Exercise: the biaxial strain in the (001) plane that gives La2Ga3Ir2Sb3 (Cm) a chosen density

Exercise: at which biaxial strain in the (001) plane does the density of La2Ga3Ir2Sb3 (Cm) reach 8.73 g/cm³, within 0.01 g/cm³? Calculations with PBE in GPAW 26.7.0 answer this. The search is restricted to -1, 0, +1 and +2 %, since no other settings can be run.

At +2 %, the first run gives 8.65 g/cm³. Because stretching a crystal usually lowers its density, a result that is too low calls for +1 % next. It gives 8.73 g/cm³. This matches 8.73 g/cm³ within the tolerance, which ends the search.